## Which shear strain between [110] and [001] brings BP (zinc blende) to the set maximum zone-centre phonon frequency without LO shift

For BP (zinc blende), the shear strain between [110] and [001] is varied until the maximum zone-centre phonon frequency without LO shift is 866.78 cm⁻¹ within 1.00 cm⁻¹. Each run is an HSE06 calculation in the unnamed code. Calculations are available at 0, +1.5, +3 and +4.5 % and at no other settings.

Run one is at 0 % and gives 842.33 cm⁻¹.

Since the first run was at the end of the range and already came out too low, the search can move in one direction only. +1.5 % gives 850.73 cm⁻¹.

By a straight line through the last two points, the target lies at about +4.4 %. The run at +4.5 %, the closest setting available, gives 866.84 cm⁻¹.

This is within the tolerance, so the search ends.

All runs above, in order of execution:

```json
[
  {"strain (%)": 0, "max. phonon at Γ, no LO shift (cm⁻¹)": 842.33},
  {"strain (%)": 1.5, "max. phonon at Γ, no LO shift (cm⁻¹)": 850.73},
  {"strain (%)": 4.5, "max. phonon at Γ, no LO shift (cm⁻¹)": 866.84}
]
```